## Searching crystals of space group R3m for a given maximum zone-centre phonon frequency without LO shift

We have 14 crystals of space group R3m, and we want the one whose maximum zone-centre phonon frequency without LO shift comes to 561.05 cm⁻¹, give or take 20.00 cm⁻¹. Each candidate gets its own PET-MAD-S 1.6 calculation in UPET 0.3.1.

Here is the bulk modulus for each candidate, known from earlier calculations:

| candidate | bulk modulus (GPa) |
|---|---|
| GaAlAs2 | 66.5 |
| NbMoSiC | 220.1 |
| TiWCN | 262.4 |
| Ta2NbWC4 | 280.1 |
| Zn5TeSe2S2 | 62.2 |
| TaMoC2 | 225.6 |
| NbAuGeC | 123.3 |
| Sr2AgPt | 35.5 |
| TiNbAlC | 153.4 |
| HfTi4CN4 | 248.2 |
| ZnHg3Te3Se | 42.1 |
| Si9Sn | 80.0 |
| GeSn6Pb9 | 36.3 |
| InCuSe2 | 55.0 |

We can use a trend from earlier results: among crystals of space group R3m, the bulk modulus and the maximum zone-centre phonon frequency without LO shift mostly rise together. So when the maximum zone-centre phonon frequency without LO shift should be higher, we pick a candidate whose bulk modulus is higher. We begin with GaAlAs2. The calculation gives 361.80 cm⁻¹. With the value below the target, NbAuGeC is tried next for its higher bulk modulus of 123.3 GPa. The result is 604.54 cm⁻¹. The result exceeds the target. The next choice, Si9Sn, has a lower bulk modulus of 80.0 GPa and gives 503.83 cm⁻¹. Let's take stock after three runs. Going by the results so far and the rule we used to steer the search, the crystal we want should have a bulk modulus between 80.0 GPa and 123.3 GPa. None of the candidates we haven't tried yet falls in that window, so the search ends here without a match. The closest we got was NbAuGeC, at 604.54 cm⁻¹.